Here is the question. At which biaxial strain in the (001) plane does the maximum zone-centre phonon frequency without LO shift of InCuSe2 (I-42d) reach 208.0 cm⁻¹, within 0.6 cm⁻¹? We answer it with PBEsol calculations in the unnamed code. The catch is that runs exist for -1.5, -0.75, 0, +0.75 and +1.5 % and for nothing in between.

Start with -1.5 %. The value comes out at 216.4 cm⁻¹. With the extreme setting yielding an excessive value in the first run, the remaining candidates all lie on a single side. The subsequent calculation at 0 % returns 210.8 cm⁻¹. Use the last two points for a linear estimate. That gives about +0.75 %. The available setting nearest to it is +0.75 %, with 208.2 cm⁻¹. This is close enough to 208.0 cm⁻¹. We are done, after three runs.

This table puts every run from the text in one place. It keeps the order in which they ran.

| strain (%) | max. phonon at Γ, no LO shift (cm⁻¹) |
|---|---|
| -1.5 | 216.4 |
| 0 | 210.8 |
| 0.75 | 208.2 |